Question: which of 16 crystals that contain lead has an elastic constant C44 of 14.9 GPa, within 2.0 GPa? The elastic constant C44 is calculated with SevenNet-l3i5 in SevenNet, one candidate at a time. The volume per atom of every candidate is known from earlier calculations and listed below.

```
candidate,structure,volume per atom (Å³)
Al2PbB2O7,R32,14.51
SiGePbC,R3m,18.64
GePb,zinc blende,33.51
PbTiO3,cubic perovskite,12.52
Si5SnPbC5,P3m1,13.74
CaSn2PbO6,P4/mmm,13.75
HfSnPb2O6,R3m,14.48
NbSnPb2O6,P4/mmm,14.03
TaRuPb2O6,P4/mmm,13.32
Ge4Sn5Pb,R3m,31.49
Na2SnPbO4,P-6m2,16.40
Fe3SnPb,R-3m,17.04
ZnPbS2,R-3m,21.40
FeRu2Pb,Heusler,15.51
KPbBr3,cubic perovskite,42.51
CdFeIrPb,P4mm,17.87
```

For crystals that contain lead, earlier results suggest that the elastic constant C44 is mostly lower where the volume per atom is larger, so the choice follows the volume per atom.

First candidate: Ge4Sn5Pb, with an elastic constant C44 of 7.8 GPa. Since the result falls short of the target, the next candidate is chosen with a smaller volume per atom. This is ZnPbS2, with a volume per atom of 21.40 Å³, and its calculation yields 16.0 GPa. This crystal fits the target, so the search stops here.